Find one of 12 crystals that contain germanium whose effective hole mass is 0.588 mₑ, within 0.070 mₑ. You compute the candidates one after another using rVV10 in the unnamed plane-wave code. The following table shows, for each candidate, the band gap that earlier calculations report.

```
candidate,structure,band gap (eV)
Cr2SiGeSe6,R3,0.7
Ge4SeS3,Pm,1.2
Pd2SiGeS6,Cm,1.0
Ga2GeSb2S7,P3m1,0.4
Lu2Ge2O5,P-3m1,0.8
GeBi3SbTe7,P3m1,0.3
GeSnSb4S8,C2/m,0.4
ZnGeO2,P2_1/m,1.0
ZnGe2H6,P2_1/c,2.3
GeBiSbSe4,R3m,0.4
ZnGe2SnO4,Pmm2,1.3
GeSnPb2F8,P4mm,3.4
```

We pick candidates with a simple rule that holds for crystals that contain germanium: a larger band gap usually comes with a larger effective hole mass.

The first candidate is GeSnPb2F8, and its effective hole mass comes out as 3.413 mₑ. Too high, so you choose Cr2SiGeSe6, whose band gap is smaller at 0.7 eV. The calculation gives 2.151 mₑ. To bring the value down, you take GeBi3SbTe7, with a smaller band gap (0.3 eV), and obtain 0.087 mₑ. That is too low, so the next candidate has a larger band gap: Ga2GeSb2S7, with 0.4 eV. It gives 0.575 mₑ. That matches the target of 0.588 mₑ, and the search ends after four runs.